Our question is this: which share of In replaced by Al brings the lattice parameter b of Sc3In2N5 (R-3m) to 3.199 Å, to within 0.009 Å? To find out, we run calculations with PBEsol in VASP 6.6.1. For this question, the runs are limited to 0, 25, 50, 75 and 100 %. Other settings cannot be computed here.

We start at 75 % and get 3.108 Å. Too low. To see which way the value moves, we need a second run, this time at 50 %. It gives 3.158 Å. If we draw a straight line through the last two results, it hits the target at about 29 %. We run the nearest available setting, 25 %, and get 3.196 Å. That is close enough to the target of 3.199 Å, so the search stops here after three runs.